### Target Fermi velocity of RhMo (WC type): scan in strain along [11-20] under uniaxial stress

At which strain along [11-20] under uniaxial stress does RhMo (WC type) reach a Fermi velocity of 4.85 ×10⁵ m/s, within 0.01 ×10⁵ m/s? This is determined by calculations with PBE in CP2K 2026.2. Input structures: relaxed with PBEsol. Calculations are available only at 0, +0.75, +1.5 and +2.25 %.

The search starts at 0 %, which gives 5.02 ×10⁵ m/s. +0.75 % is run second. The first run used an extreme setting and gave too high a value, which leaves only settings on one side. The value for +0.75 % is 4.97 ×10⁵ m/s. From the last two points, a straight line predicts the target at about +2.55 %. Running at +2.25 %, the nearest available value, gives 4.85 ×10⁵ m/s. This value meets the target within the tolerance, and the search is finished after three runs.

The following table lists every run described above, in order of execution.

```json
[
  {"strain (%)": 0, "mean Fermi velocity (×10⁵ m/s)": 5.02},
  {"strain (%)": 0.75, "mean Fermi velocity (×10⁵ m/s)": 4.97},
  {"strain (%)": 2.25, "mean Fermi velocity (×10⁵ m/s)": 4.85}
]
```